## Finding a crystal with a given minimum direct gap among crystals of space group Fm-3m

Which of 12 crystals of space group Fm-3m has a minimum direct gap of 14.20 eV, within 0.30 eV? We calculate the minimum direct gap one candidate at a time with GLLB-SC in GPAW. Geometries were relaxed with PBEsol before the runs reported here. For guidance, the known mean atomic mass of every candidate is listed here.

```
candidate   mean atomic mass (u)
Na2NbVO6                      29
Tl2SiF6                       61
Cs2LiYCl6                     57
Cs2TeI6                      128
KSbF6                         34
BaTi2PbO6                     54
Li6MgF8                       15
Cs2AgSbBr6                    97
Cs2AgSbCl6                    71
Cs2AgSbF6                     61
K3As                          48
Cs2AgSbI6                    126
```

Among crystals of space group Fm-3m, a higher mean atomic mass has mostly gone with a smaller minimum direct gap in earlier results, and the search uses this as a guide. We start with K3As, which gives 2.92 eV. Too low. Moving to a lower mean atomic mass, we try Li6MgF8 (15 u) and get 14.37 eV. Here the search ends, since this is the crystal that was looked for.